Biaxial strain in the (100) plane needed for a given minimum direct gap in Si3Ge3N8 (Pm)

Calculations with LDA, run in SIESTA, were used to find the biaxial strain in the (100) plane that brings the minimum direct gap of Si3Ge3N8 (Pm) to 3.560 eV, allowing a deviation of 0.004 eV. Atomic positions and cells were taken from a prior relaxation with PBEsol. For this question the available runs cover -1.5, -1, -0.5 and 0 % only.

The first run, at 0 %, gives 3.474 eV. The opening run sat at the end of the available range and fell short of the target. Only one direction is left to try, so -1 % follows, with a result of 3.548 eV.

The last step went the right way but not far enough, so the next run is at -1.5 %, further on, and gives 3.570 eV. Between the neighbouring settings -1.5 % and -1 % the result passes the target of 3.560 eV, but neither of them lands within the tolerance. The best available is -1.5 %, which gives 3.570 eV, and a straight line drawn between the two results meets the target at about -1.27 %.